# Screening films that contain tin by minimum direct gap

The search covers 13 films that contain tin. Target: a minimum direct gap of 2.1 eV, within 0.1 eV. Each candidate is calculated in turn, with PBEsol in the unnamed plane-wave code. The table lists the mean nearest-neighbour distance for each candidate. The values come from earlier calculations.

| candidate | crystal structure | film | mean nearest-neighbour distance (Å) |
|---|---|---|---|
| MgSnAs2(11-20) | R3m | 4.3 Å | 2.53 |
| Ba2Sn3O8(110) | C2/m | 17.1 Å | 2.13 |
| SnO2(010) | Pbca | 14.5 Å | 2.02 |
| GeSnPb3C3(11-20) | P3m1 | 3.9 Å | 2.20 |
| Ag2SnTe2Se(010) | Cmc2_1 | 20.1 Å | 2.65 |
| ZnSnAsP(010) | Cc | 4.1 Å | 2.38 |
| Ag2SnSeS2(100) | Cmc2_1 | 6.1 Å | 2.42 |
| MgSn2Pb2Se5(010) | Imm2 | 12.0 Å | 2.76 |
| GeSnTeSe(11-20) | R3m | 4.2 Å | 2.66 |
| GeSn4Te2S3(010) | R3m | 8.3 Å | 2.67 |
| ZnSnO3(001) | C2/m | 5.9 Å | 1.93 |
| Ba2SnPbO6(100) | I4/m | 11.8 Å | 2.17 |
| WSnO4(110) | I4_1md | 4.8 Å | 1.84 |

The choice is guided by earlier results for films that contain tin. There, a larger mean nearest-neighbour distance usually means a smaller minimum direct gap.

1. The search starts with MgSn2Pb2Se5(010). The result is 0.6 eV.
2. That is too low. The next candidate has a smaller mean nearest-neighbour distance: GeSnPb3C3(11-20), at 2.20 Å. It gives 0.7 eV.
3. The result falls short of the target. So the search moves to a smaller mean nearest-neighbour distance, picking WSnO4(110) (1.84 Å). The result is 3.5 eV.
4. The linear estimate calls for a mean nearest-neighbour distance near 2.02 Å. The closest remaining candidate is SnO2(010), with 2.02 Å. The result is 1.6 eV.
5. A straight line through the last two results points to a mean nearest-neighbour distance of roughly 1.97 Å. Among those left, ZnSnO3(001) is nearest with 1.93 Å. Its result is 2.1 eV.

The result matches 2.1 eV. This crystal is the answer.